Among 13 crystals that contain boron, one with a density of 3.0 g/cm³ to within 0.1 g/cm³ is sought. Candidates are calculated one after another, using PBE in VASP 6.6.1.

The following table lists the mean atomic mass, already known, for each candidate.

| candidate | mean atomic mass (u) |
|---|---|
| Al2BN3 (P-4m2) | 17.80 |
| Ti4B (I4/mmm) | 40.46 |
| ZrB2 (rutile) | 37.61 |
| B3N (R3m) | 11.61 |
| SiB6 (Cm) | 13.28 |
| NaLiB2 (P-6m2) | 12.89 |
| TiB5 (F-43m) | 16.99 |
| MnB6 (Cmmm) | 17.11 |
| Ga3BAs4 (P-43m) | 64.96 |
| B3P (I4/mmm) | 15.85 |
| Na2B3 (P-3m1) | 15.68 |
| Be2B3 (Cmmm) | 10.09 |
| PdB3 (R-3m) | 34.71 |

Earlier results for crystals that contain boron show that those with a higher mean atomic mass mostly have a higher density. This guides the choice of candidates. Be2B3 is calculated first. Its density is 2.2 g/cm³. As the result lies below the target, MnB6 is chosen next for its higher mean atomic mass of 17.11 u. It yields 3.7 g/cm³. From the last two results, a linear estimate locates the target at a mean atomic mass of about 13.83 u. SiB6, at 13.28 u, is the closest candidate left and gives 2.1 g/cm³. The last two results, taken on a straight line, reach the target at a mean atomic mass of approximately 15.43 u. The candidate closest to this value is Na2B3 (15.68 u), for which the result is 1.9 g/cm³. The result for Na2B3 moved away from the target, contrary to the rule of thumb, so the mean atomic mass alone does not determine the outcome. The search continues. Since the value falls short of the target, the search moves to a higher mean atomic mass and takes TiB5 (16.99 u). Its result is 3.8 g/cm³. As the result lies above the target, B3P is chosen next for its lower mean atomic mass of 15.85 u. It yields 3.0 g/cm³. This meets the target within the tolerance, and the crystal sought is thus identified.